This section determines, by PBE calculations in VASP 6.6.1, the pressure that brings the electronic permittivity of ScAlGa2N4 (P3m1) to 5.74 within 0.01. Calculations are available only at the following settings: 0, 4, 8 and 16 GPa.

At 0 GPa the calculation yields 5.95. With 8 GPa, the next run gives 5.82. This setting was chosen because the first run, made at the outermost available setting, gave a value above the target, which leaves settings on one side only. From the last two runs a linear estimate gives about 12.9 GPa, so the next run is at 16 GPa, the nearest setting to it. It returns 5.73. With this result the target of 5.74 is reached within the tolerance, and the search stops.